# Finding the pressure that gives Sr2FeI6 (Fm-3m) the wanted lattice parameter a

So here's the problem: for Sr2FeI6 (Fm-3m), what pressure gives a lattice parameter a of 10.20 Å, to within 0.03 Å? We'll work it out with LDA calculations in VASP. Runs exist for 0, 2, 4 and 6 GPa. Those are the only settings we can pick from.

Starting at 0 GPa, the result is 10.43 Å.

The value so far is too high. We know that pressure usually shortens the lattice parameters, so the next setting should lie on the side that corrects this. That points to 2 GPa, which gives 10.26 Å.

That went the right way without reaching the target. Going further, to 4 GPa, gives 10.12 Å.

Between 2 GPa and 4 GPa there is no other setting to try, and the target of 10.20 Å lies between their results. Neither is within the tolerance. The best we have is 2 GPa, with 10.26 Å. A straight-line interpolation suggests the target would sit near 2.9 GPa.